At which biaxial strain in the (001) plane does the effective electron mass of HfTiAl4O10 (Amm2) come to 3.95 mₑ, within a tolerance of 0.04 mₑ? Calculations with LAK, carried out in VASP 6.6.1, are used to answer this. Structural relaxation had been carried out beforehand with r2SCAN, and the resulting structures were used without further change. Runs were possible at -2.4, -1.2, 0, +1.2 and +2.4 % only, and the discussion below is confined to these settings.

As a starting point, the calculation at 0 % gives 4.22 mₑ. Because the value is too high and one run does not show which way to move, a second setting, +1.2 %, is tried. The result there is 4.01 mₑ. The previous step brought the value closer to the target without reaching it. Continuing in the same direction, a run at +2.4 % yields 3.83 mₑ. Although the target of 3.95 mₑ falls between the results obtained for +1.2 % and +2.4 %, which are neighbouring settings, neither result lies within the tolerance. Of the two, +1.2 % comes closest, giving 4.01 mₑ. A straight line drawn between the two results would meet the target at roughly +1.6 %.